## Worked exercise: finding the strain along the line at right angles to a shortest lattice vector under uniaxial stress that gives PbBi2Se4 (single layer) a chosen band gap

Our target is a band gap of 0.926 eV for PbBi2Se4 (single layer), with a tolerance of 0.010 eV. The quantity to vary is the strain along the line at right angles to a shortest lattice vector under uniaxial stress. Calculations are done with PW91 in FLEUR. All crystal structures had been optimized with r2SCAN before the calculations. Only the settings 0, +1, +2 and +3 % are available for the calculations.

The first run is at +3 %. It gives 0.736 eV. A first result below the target at the outermost setting leaves only one direction open. The search therefore turns to +2 % and finds 0.799 eV. From the last two points, a straight line predicts the target at roughly 0.0 %. We choose 0 %, which is closest. The result is 0.926 eV. The value matches the target within the tolerance. The search is complete after three runs.

The table below lists all runs described above. They appear in the order in which they were made.

```
strain (%)  band gap (eV)
3                   0.736
2                   0.799
0                   0.926
```